Selecting among crystals that contain tungsten by formation energy

The aim is to find, among 9 crystals that contain tungsten, one whose formation energy equals -2.24 eV/atom within 0.07 eV/atom. Candidates are calculated one at a time with PBEsol, using the unnamed plane-wave code. Values of mean nearest-neighbour distance for all candidates, known from earlier calculations, are collected in the table below.

```
candidate          mean nearest-neighbour distance (Å)
WMo7N8 (P-6m2)                                  2.1427
IrWO4 (I4_1md)                                  1.9620
TiVWSi6 (P2)                                    2.4941
WMoO6 (Pmma)                                    1.8961
WMoSi4 (P4/mmm)                                 2.5896
WO3 (P4/ncc)                                    1.8258
WMo (C2/m)                                      2.7180
HfAl2W3C2 (P3m1)                                2.2883
TiAl5WMo (P4/mmm)                               2.7429
```

For crystals that contain tungsten, earlier results indicate that the formation energy is mostly higher where the mean nearest-neighbour distance is larger. This trend guides the search.

The calculation begins with HfAl2W3C2 and yields -0.23 eV/atom.

Since the result exceeds the target, the next candidate has a smaller mean nearest-neighbour distance. This is WO3 (1.8258 Å), which gives -2.20 eV/atom.

This matches the target of -2.24 eV/atom, so the search ends with this crystal.